## A search among crystals of four elements for a target effective electron mass

The question considered here is which of 11 crystals of four elements reaches an effective electron mass of 0.223 mₑ to within 0.010 mₑ. Calculations in FLEUR MaX-R8.1 with PBE address it, candidate by candidate. The calculations were performed on crystal structures that had first been relaxed with PBEsol. The band gap of each candidate is known from earlier calculations and is listed in the following table.

```
candidate           band gap (eV)
CsSr2AsCl2 (P-6m2)          0.556
Li2YInO4 (I-4m2)            2.703
NaBiTeSe (P3m1)             0.846
ScInBi2O6 (R-3)             2.732
Y2ScGaN4 (P2/m)             0.512
YSc3InN5 (Cmcm)             0.422
YSc2Al3N6 (C2/m)            0.712
MgZn2CdS4 (P3m1)            1.778
NaCdCuTe2 (P-4m2)           0.361
CaZr2SnO6 (P4/mmm)          2.703
Ca2HfPbO6 (I4/m)            2.363
```

For crystals of four elements, previous results suggest that the band gap and the effective electron mass tend to rise together: those with a larger band gap mostly have a larger effective electron mass. This serves as a guide in the present search. Starting with YSc2Al3N6, the calculated effective electron mass is 0.245 mₑ. To lower the result, a candidate with a smaller band gap is selected, namely CsSr2AsCl2 (0.556 eV). It yields 0.292 mₑ. With CsSr2AsCl2, the result diverged from the target in spite of the rule of thumb, which suggests that more than the band gap is involved. Since the result exceeds the target, the next candidate is chosen with a smaller band gap. This is NaCdCuTe2, with a band gap of 0.361 eV, and its calculation yields 0.058 mₑ. A straight line through the last two results places the target at a band gap of about 0.499 eV. Of the remaining candidates, Y2ScGaN4 comes nearest, with 0.512 eV, and it gives 0.222 mₑ. As this value is within the tolerance of the target, the search is concluded, and this crystal is the one sought.